Sifting through crystals that contain sodium in pursuit of a given minimum direct gap

Among 14 crystals that contain sodium, is there one whose minimum direct gap comes to 1.206 eV, within 0.100 eV? The minimum direct gap of each candidate is worked out in turn, using PBE in the unnamed plane-wave code.

The table that follows sets out the formation energy for each candidate, taken from earlier calculations.

| candidate | structure | formation energy (eV/atom) |
|---|---|---|
| Na4SiGeO6 | Cm | -2.054 |
| NaBiO2 | P4mm | -1.194 |
| Na4LiF5 | I4/mmm | -2.724 |
| NaTa3Zn2O10 | P4/mmm | -2.080 |
| NaLaZrTiO6 | P2/m | -3.059 |
| BaNaLaTeO6 | F-43m | -2.139 |
| Na3PSe4 | I-43m | -0.759 |
| NaLi2Bi3S6 | C2/m | -0.750 |
| NaLaTi4Pb2O12 | P-42m | -2.644 |
| Na2Hf2O5 | P4/mmm | -2.719 |
| BaNaTiBiO6 | F-43m | -2.038 |
| Ba2NaTlI6 | P4/mmm | -1.369 |
| Na2LiRh3O6 | C2/m | -1.140 |
| NaCa2Nb3O10 | P4/mmm | -2.703 |

Previous results for crystals that contain sodium suggest a useful rule: where the formation energy is higher, the minimum direct gap is mostly smaller. The search makes use of this. We start with BaNaLaTeO6, which gives 2.799 eV. Too high, so we turn to a higher formation energy, choosing NaBiO2 (-1.194 eV/atom), which gives 1.540 eV. A linear estimate from the two latest results places the target at about -0.943 eV/atom in formation energy. Na3PSe4, at -0.759 eV/atom, is the closest remaining candidate, giving 1.146 eV. That settles it: this is the crystal that meets the target of 1.206 eV.